We calculate the Young's modulus of 9 crystals with the fluorite structure one by one with r2SCAN+rVV10 in VASP until one reaches 301.1 GPa within 10.0 GPa. Previous calculations already determine the mean nearest-neighbour distance for every candidate, which the table summarises.

| candidate | mean nearest-neighbour distance (Å) |
|---|---|
| PbF2 | 2.55 |
| CeO2 | 2.35 |
| SnO2 | 2.19 |
| ZrO2 | 2.20 |
| HgF2 | 2.40 |
| CdF2 | 2.33 |
| HfO2 | 2.18 |
| NiSi2 | 2.33 |
| SrF2 | 2.50 |

Earlier results establish a rule that holds for crystals with the fluorite structure: as the mean nearest-neighbour distance rises, the Young's modulus mostly falls. This rule steers the search.

We begin with NiSi2, which gives 158.5 GPa. To bring the result up, we take a crystal with a smaller mean nearest-neighbour distance, namely HfO2 at 2.18 Å. Its result is 328.6 GPa. The last two results, joined by a straight line, point to a mean nearest-neighbour distance of about 2.20 Å. Among the candidates left, ZrO2 with 2.20 Å is nearest, and its result is 305.0 GPa. With this value within the tolerance, the search has found its crystal after three runs.